We're looking among 10 crystals that contain strontium for one with a density of states near the Fermi level of 0.33 states/eV per atom, to within 0.02 states/eV per atom. We work through them one by one, using PBE+D3(BJ) in CP2K 2026.2. Let's start from what we have: the mean nearest-neighbour distance of every candidate, known from earlier calculations.

| candidate | mean nearest-neighbour distance (Å) |
|---|---|
| SrGeAs2 (P3m1) | 2.5529 |
| SrSnSe3 (P6_3/mmc) | 2.8920 |
| SrZn2Sb2 (P-3m1) | 2.8267 |
| SrAl4 (I4/mmm) | 2.7729 |
| SrAu2 (P6/mmm) | 2.9440 |
| Sr2CuBr2O2 (I4/mmm) | 2.4899 |
| SrCuO2 (Cmcm) | 2.0551 |
| Sr2Al5Ga3 (P2) | 2.7393 |
| Sr2Ag2PbAs (P-6m2) | 2.9290 |
| SrSnTe3 (P6_3/mmc) | 3.1736 |

Here's a helpful pattern: among crystals that contain strontium, the mean nearest-neighbour distance and the density of states near the Fermi level tend to rise together. A larger mean nearest-neighbour distance mostly means a higher density of states near the Fermi level.

The first candidate is Sr2CuBr2O2, which gives 0.13 states/eV per atom. This is too low. A crystal with a larger mean nearest-neighbour distance is next. This is SrAl4, with a mean nearest-neighbour distance of 2.7729 Å. It gives 0.23 states/eV per atom. A linear estimate from the last two runs points to a mean nearest-neighbour distance of around 3.0559 Å. So next is SrAu2, at 2.9440 Å, and the result is 0.32 states/eV per atom. That's within the tolerance of the target, so we have found our crystal.